Search among crystals of space group P3m1 for a set volume per atom

Which of these 14 crystals of space group P3m1 has a volume per atom of 21.7 Å³, within 0.8 Å³? We calculate the volume per atom one candidate at a time, using PBE in the unnamed code. The mean atomic mass of each candidate is already known:

| candidate | mean atomic mass (u) |
|---|---|
| CdHgTeS | 118.16 |
| Zn2SeS | 60.45 |
| Ni2Au4Pd3Sb3 | 132.48 |
| In2CO | 64.41 |
| Si2Sn3C3 | 56.04 |
| Mg2Zn2Cd2Se5S | 69.26 |
| In2SbAs | 106.58 |
| Zn5CdO6 | 44.61 |
| Al2InN3 | 35.13 |
| ScAl2InN4 | 33.72 |
| CdS | 72.23 |
| MnCo6Ni5 | 58.50 |
| YNbBe2SiGe | 50.09 |
| AlB2Sb3 | 68.98 |

For crystals of space group P3m1, earlier results show a trend: those with a higher mean atomic mass mostly have a larger volume per atom. The search uses this. Run 1 is YNbBe2SiGe. The volume per atom comes out at 15.3 Å³. Too low. Next is a crystal with a higher mean atomic mass: CdS, at 72.23 u. It gives 26.0 Å³. A straight line through the last two results puts the target at a mean atomic mass of about 63.33 u. Of those left, In2CO comes nearest (64.41 u). It gives 17.1 Å³. A linear estimate puts the target at about 68.45 u in mean atomic mass. The nearest candidate left is AlB2Sb3, with 68.98 u. Result: 21.9 Å³. The target was 21.7 Å³. This crystal meets it, so the search stops.